Which of these 11 crystals that contain selenium has a band gap of 0.72 eV, within 0.07 eV? I calculated the band gap one candidate at a time with HSE06+D3(BJ) in VASP 6.6.1. The crystal structures were relaxed with PBE+D3(BJ) beforehand.

Here is the known mean atomic mass for every candidate:

| candidate | structure | mean atomic mass (u) |
|---|---|---|
| Bi2SbAsTe3Se3 | Pm | 123.44 |
| Bi6Te5Se | P3m1 | 164.24 |
| GaIn3TeSe3 | P3m1 | 97.34 |
| GeSn3Se8 | P2/m | 88.38 |
| GaInSe2 | Pm | 85.62 |
| GaInSe2 | P3m1 | 85.62 |
| GaSe | R3m | 74.35 |
| Sn2SeS3 | P3m1 | 68.76 |
| Rb4SrSe2F2 | P4/mmm | 69.49 |
| Al3GaIn4Se4S4 | Pm | 65.88 |
| As2Se3 | R-3m | 77.35 |

Earlier results for crystals that contain selenium show that those with a higher mean atomic mass mostly have a smaller band gap. That guides which candidate to try.

The first run is for Bi6Te5Se: 0.14 eV. That's too low, so next is a crystal with a lower mean atomic mass: Bi2SbAsTe3Se3, at 123.44 u. It gives 0.18 eV. Too low. Going to a lower mean atomic mass, I picked GaIn3TeSe3 (97.34 u), which gives 0.73 eV. So this crystal is the one, and no further candidates need checking.